The effective electron mass of crystals of space group I-4m2 and the search for a target value

We search 9 crystals of space group I-4m2 for an effective electron mass of 0.10 mₑ, within 0.02 mₑ, and calculate the effective electron mass for one candidate at a time with r2SCAN+rVV10 in VASP 6.6.1.

From earlier calculations, I already know the band gap of every candidate:

```
candidate,band gap (eV)
Sc2GeTe4,0.4
ZrHfO4,4.6
ZrGeO4,3.6
Mg4CdO5,2.3
Cd5Te3Se2,1.0
ZrHfGe2O8,4.8
Cd5TeSe4,0.9
ZrTiO4,2.6
AlB2PN2,1.4
```

Earlier results for crystals of space group I-4m2 show that those with a larger band gap mostly have a larger effective electron mass. I use this to guide the choice.

1. We begin the search with AlB2PN2. Its effective electron mass comes out as 0.35 mₑ.
2. Since the last value is too high, the next candidate is Cd5TeSe4, with a smaller band gap of 0.9 eV. We obtain 0.09 mₑ.

The search stops here, after two runs, because this crystal meets the target closely enough.